We need the share of Ge replaced by Sn that brings the mean nearest-neighbour distance of Si11Ge3C2 (Cm) to 2.145 Å, within 0.002 Å. Runs are made with PBEsol in GPAW 26.7.0. Runs are possible at 0, 33.3, 66.7 and 100 % only.

We begin at 33.3 % and get 2.158 Å. The value is above target. To find the direction, we run at 100 %. Result: 2.181 Å. Wrong direction. We move to the other side, to 0 %. Result: 2.146 Å. This is within the tolerance. The search ends after three runs.